# Search among crystals that contain copper for a target density

We require a crystal, from 11 crystals that contain copper, whose density is 10.91 g/cm³ (tolerance 0.10 g/cm³). Each candidate is calculated in turn with UPET 0.3.1 at the PET-OMAD-S level. The mean atomic mass of each candidate is already known and is listed below.

\begin{tabular}{lr}
\hline
candidate & mean atomic mass (u) \\
\hline
LiCu2Ge (Heusler) & 51.67 \\
In2CuAu3SnBi2 (P3m1) & 157.86 \\
Rb2Cu2TeSe (P4mm) & 84.10 \\
KYCu10 (P6/mmm) & 63.62 \\
Sr2CuO3 (Immm) & 47.80 \\
Cu2ICl (P-4m2) & 72.36 \\
Mg3Cu2Cl2O4 (I4/mmm) & 30.45 \\
GaCuBTe4 (I-4) & 93.50 \\
TiAl4Cu (I4/mmm) & 36.56 \\
YScCu2 (P4/mmm) & 65.24 \\
Al2InCuO4 (P-6m2) & 37.04 \\
\hline
\end{tabular}

In crystals that contain copper, earlier calculations show the density tending to be higher when the mean atomic mass is higher. Candidates are chosen with this in mind.

1. Starting with Al2InCuO4, the density comes out at 5.64 g/cm³.
2. The value falls short of the target. We therefore moved to GaCuBTe4, whose mean atomic mass is higher at 93.50 u, and obtained 6.19 g/cm³.
3. This is below the target, so a crystal with a higher mean atomic mass was chosen next: In2CuAu3SnBi2, whose mean atomic mass is 157.86 u. It gives 10.98 g/cm³.

This crystal fits the target, and the search stops here.